There are 14 crystals of space group Pmm2 that contain phosphorus to choose from, and the goal is a Young's modulus of 307.1 GPa within 3.0 GPa. Candidates are calculated in turn with PET-OMat-S in UPET 0.3.1. Earlier calculations give the formation energy for every candidate, listed below.

```
candidate	formation energy (eV/atom)
Al6As4PN	-0.53
Ta3NbP4	-0.94
AlGaSbP	-0.27
GaTlAsP	-0.07
AlIn5P6	-0.29
GaInSbP	-0.15
Al3In3Sb2AsP3	-0.27
Al4As3P	-0.51
Al2SbP	-0.33
In4SbAs2P	-0.19
AlBSbP	0.09
In4BiSb2P	-0.07
Na4Co4As3P	-0.38
Al3BAsP3	-0.34
```

Earlier results for crystals of space group Pmm2 that contain phosphorus show that those with a higher formation energy mostly have a lower Young's modulus. That guides the choice of the next candidate.

The search begins with In4SbAs2P, which gives 63.0 GPa.

The last result lies below the target. Going to a lower formation energy, the choice is Ta3NbP4 with -0.94 eV/atom, giving 307.0 GPa.

With this result inside the tolerance, the search is complete after two runs.